## Search over biaxial strain in the (0001) plane for the density of Sc3Al2N5 (R-3m)

At which biaxial strain in the (0001) plane does the density of Sc3Al2N5 (R-3m) reach 4.389 g/cm³, within 0.020 g/cm³? Calculations with PBE in CP2K answer this. The available settings are limited to -4.5, -3, -1.5 and 0 %.

A first calculation at 0 % yields 4.179 g/cm³.

So far the value was too low. The next setting, -1.5 %, lies on the side indicated by the fact that stretching a crystal usually lowers its density. Its result was 4.286 g/cm³.

A straight line through the last two runs reaches the target at about -2.9 %. The nearest available setting, -3 %, gives 4.398 g/cm³.

The value is close enough to the target, so no further run is needed. The search took three runs.

The runs described above are collected below in chronological order.

\begin{tabular}{lr}
\hline
strain (\%) & density (g/cm³) \\
\hline
0 & 4.179 \\
-1.5 & 4.286 \\
-3 & 4.398 \\
\hline
\end{tabular}